For ReWSe2S2 (Pm), we search for the share of Se replaced by Te that brings the formation energy to −0.46 eV/atom, within 0.01 eV/atom. Each run uses PBE+D3(BJ) in GPAW. The available runs use 0, 25, 50, 75 and 100 %, and nothing lies in between.

The first run, at 50 %, gives −0.41 eV/atom. The result lies above the target, and one run leaves the direction open. We therefore calculate at 25 % and find −0.46 eV/atom. This lies within the tolerance, so the search stops after two runs.